At which biaxial strain in the (10-10) plane does the minimum direct gap of Zn2BeS3 (P3m1) reach 2.620 eV, within 0.020 eV? Calculations with PBEsol in VASP 6.6.1 answer this. The available settings are limited to 0, +1, +2 and +3 %.

The search begins at +3 %, which gives 2.331 eV. The first run used a setting at one end of the range. Its value was too low. Only settings on one side remain. The next run uses +1 %. It gives 2.610 eV. The result is close enough to the target. No further runs are needed.